**Selection of a crystal with a specified longitudinal speed of sound from crystals of space group P4/mmm that contain nitrogen**

It was to be determined which of 9 crystals of space group P4/mmm that contain nitrogen has a longitudinal speed of sound of 7.3 km/s within 0.1 km/s. Candidates were calculated one after the other using VASP at the LDA level.

The table below gives the previously known mean atomic mass of each candidate.

| candidate | mean atomic mass (u) |
|---|---|
| HfNbN2 | 74.9 |
| ScTiN2 | 30.2 |
| ScInN2 | 46.9 |
| TiAlN2 | 25.7 |
| ScAlN2 | 25.0 |
| YSc2GaN4 | 38.1 |
| YScN2 | 40.5 |
| ZrHfN2 | 74.4 |
| HfTiN2 | 63.6 |

Since, for crystals of space group P4/mmm that contain nitrogen, a higher mean atomic mass has mostly been accompanied by a lower longitudinal speed of sound in earlier results, candidates are chosen with this in view. The first candidate was ScInN2, for which a longitudinal speed of sound of 7.5 km/s was obtained. The value exceeds the target. Accordingly, HfTiN2, whose mean atomic mass is higher at 63.6 u, was calculated next and yielded 7.4 km/s. This crystal meets the tolerance and is recorded as the result of the search, which required two runs.